Which of 8 crystals of space group I4_1/amd has a minimum direct gap of 1.253 eV, within 0.100 eV? I calculate the minimum direct gap with vdW-DF-C09 in SIESTA 5.4.2, one candidate at a time.

For each candidate, the volume per atom is known from earlier calculations and is given here.

| candidate | volume per atom (Å³) |
|---|---|
| BaCu2O2 | 16.13 |
| ZrO2 | 14.31 |
| SnO2 | 14.37 |
| HfO2 | 13.92 |
| SrCu2O2 | 14.28 |
| ZrSiO4 | 10.96 |
| TiO2 | 11.36 |
| CaCu2O2 | 12.76 |

Earlier results for crystals of space group I4_1/amd show that those with a larger volume per atom mostly have a smaller minimum direct gap. I use this to guide my choice. For SrCu2O2, the first crystal I calculate, the result is 1.743 eV. To bring the value down, I go to a crystal with a larger volume per atom: SnO2 (14.37 Å³). It gives 1.189 eV. So this is the crystal the search was after, and I stop here.